### Matching a chosen Fermi velocity within crystals that contain manganese

Which of these 10 crystals that contain manganese comes to a Fermi velocity of 5.221 ×10⁵ m/s within 0.100 ×10⁵ m/s? Candidates are taken one at a time, with r2SCAN calculations in VASP 6.6.1. Earlier calculations give the following values of volume per atom for the candidates.

| candidate | volume per atom (Å³) |
|---|---|
| MnNi2Si (Heusler) | 11.363 |
| MnInNi2 (Heusler) | 13.727 |
| MnGaNi2 (Heusler) | 11.995 |
| MnCo (WC type) | 10.098 |
| MnAg2Si (Heusler) | 16.098 |
| Mn2CoPt (P4/mmm) | 13.335 |
| MnAlNi2 (Heusler) | 11.970 |
| MnNiRhPb (F-43m) | 15.511 |
| MnBi (NiAs type) | 24.350 |
| MnCu3 (Cu3Au type) | 12.462 |

The choice is steered by earlier results for crystals that contain manganese, in which volume per atom and Fermi velocity mostly rise together, a larger volume per atom going with a higher Fermi velocity.

We begin with MnCo. Its Fermi velocity is calculated as 3.184 ×10⁵ m/s.

Below target, hence a candidate with a larger volume per atom: MnAg2Si, with 16.098 Å³, giving 8.255 ×10⁵ m/s.

The last two results, joined by a straight line, point to a volume per atom of about 12.508 Å³. Running MnCu3 (12.462 Å³), the nearest remaining, gives 6.348 ×10⁵ m/s.

On a straight line through the last two results, the target would lie at a volume per atom of roughly 10.313 Å³. Among the remaining candidates MnNi2Si comes closest, with 11.363 Å³. It gives 5.218 ×10⁵ m/s.

This crystal meets the target of 5.221 ×10⁵ m/s, so no further candidates need checking.